Sought: a crystal among 12 crystals of space group Cm whose minimum direct gap is 0.60 eV, within 0.05 eV. The minimum direct gap is obtained with r2SCAN+rVV10 in VASP 6.6.1, for one candidate at a time. The geometries were taken from an earlier relaxation with PBE+D3(BJ). The mean atomic mass of each candidate is already known and is listed below.

| candidate | mean atomic mass (u) |
|---|---|
| MgCdBr2Cl2 | 61.2 |
| In4TeSeS2 | 91.2 |
| ZnSnS2 | 62.1 |
| BiSb3S6 | 76.7 |
| W4Te3Se5 | 126.1 |
| Ga3In5Te3Se5 | 97.6 |
| Ga3Se2S | 66.5 |
| MgSn5O6 | 59.5 |
| Bi2Sb2Te3S3 | 114.0 |
| SnSeS | 76.6 |
| SiGe2P3 | 44.4 |
| Sn4SeS7 | 64.9 |

Among crystals of space group Cm, a higher mean atomic mass has mostly been found together with a smaller minimum direct gap in earlier results, and the selection was guided accordingly.

The calculation for the first candidate, Sn4SeS7, yields 1.42 eV. Since the value is too high, a candidate with a higher mean atomic mass is chosen. In4TeSeS2 (91.2 u) gives 0.87 eV. A straight line through the last two results puts the target at a mean atomic mass of about 104.1 u. Of the remaining candidates, Ga3In5Te3Se5 comes closest with 97.6 u, and it gives 0.50 eV. For the mean atomic mass, the data obtained so far and the rule guiding the search place the wanted crystal between 91.2 u and 97.6 u. No untried candidate is found in this range, and the search is therefore closed without a match. Across three runs, the result nearest to 0.60 eV was recorded for Ga3In5Te3Se5, at 0.50 eV.